The question addressed here is at which pressure the mean nearest-neighbour distance of AlGaPN (R3m) reaches 2.0030 Å, within 0.0020 Å, and it is answered by PBE calculations in VASP. Calculations are available only at 0, 2.5, 5 and 10 GPa, so the answer can be given only in terms of these settings.

A first calculation at 2.5 GPa gives a value of 2.0365 Å. The present value is too high. Given that pressure usually brings the atoms closer together, the appropriate step is towards 5 GPa, and the run at that setting returned 2.0246 Å. The last two runs, joined by a straight line, suggest that the target lies at about 9.5 GPa. The next run therefore uses 10 GPa, the nearest setting available, and gives 2.0034 Å. This lies within the tolerance of the target, and the search therefore ends here.